**Screening of crystals of space group P3m1 for a given density**

Which of 10 crystals of space group P3m1 has a density of 8.9 g/cm³, within 0.2 g/cm³? Density is calculated for one candidate at a time with PBE+D3(BJ) in the unnamed code. The candidates and their known mean atomic mass:

```json
[
  {"candidate": "W2TeSe3", "mean atomic mass (u)": 122.0},
  {"candidate": "Sn5Se3S7", "mean atomic mass (u)": 70.3},
  {"candidate": "TaBiSe2S2", "mean atomic mass (u)": 102.0},
  {"candidate": "ReSnSeS3", "mean atomic mass (u)": 80.0},
  {"candidate": "W2SeS3", "mean atomic mass (u)": 90.5},
  {"candidate": "Ga8Te2Se3S3", "mean atomic mass (u)": 71.6},
  {"candidate": "Zn2PCl", "mean atomic mass (u)": 49.3},
  {"candidate": "VReSe2S2", "mean atomic mass (u)": 76.5},
  {"candidate": "Ga3InTeSeS2", "mean atomic mass (u)": 74.3},
  {"candidate": "GaIn3Se4", "mean atomic mass (u)": 91.3}
]
```

Earlier results for crystals of space group P3m1 show that those with a higher mean atomic mass mostly have a higher density. This guides the choice of candidates. For Zn2PCl, the first candidate, the calculation gives 3.7 g/cm³. Below target. A candidate with a higher mean atomic mass is taken: TaBiSe2S2, mean atomic mass = 102.0 u, giving 7.6 g/cm³. A straight line through the last two results puts the target at a mean atomic mass of about 119.6 u. Of the candidates left, W2TeSe3 comes nearest, at 122.0 u, and it gives 9.7 g/cm³. No untried candidate has a mean atomic mass in the interval from 102.0 u to 122.0 u, which is where the results so far and the search rule place the wanted crystal. The search therefore ended without finding it. The closest result was 9.7 g/cm³, obtained for W2TeSe3.